### Which of the crystals that contain carbon has the degree of spin polarisation near the Fermi level we need

Out of 8 crystals that contain carbon, we want the one with a degree of spin polarisation near the Fermi level of 19.47 % within 2.00 %. The degree of spin polarisation near the Fermi level comes from WC calculations in GPAW, done candidate by candidate. We did not relax the structures again here. They come from an earlier relaxation with PBEsol.

Each candidate's mean atomic mass is known in advance and given below.

| candidate | structure | mean atomic mass (u) |
|---|---|---|
| Mn3In2Re3C2 | P4mm | 97.71 |
| NbCrSiC | R3m | 46.25 |
| Mn6InSnC2 | P4/mmm | 58.72 |
| Ta2CrC3 | P-3m1 | 74.99 |
| Mn3In2Re3C2 | P-4m2 | 97.71 |
| Mn6GaSnC2 | P4/mmm | 54.21 |
| Co4BC | I422 | 43.09 |
| Mn3In2Re3C2 | Pmmm | 97.71 |

Earlier results tell us that for crystals that contain carbon, the degree of spin polarisation near the Fermi level is mostly lower when the mean atomic mass is higher. That guides the choice here.

1. For Mn6InSnC2, the first candidate, the degree of spin polarisation near the Fermi level is 40.58 %.
2. Too high. The next candidate is Ta2CrC3, with a higher mean atomic mass of 74.99 u, and it gives 19.65 %.

The result lies within the tolerance, so this crystal is the one we wanted.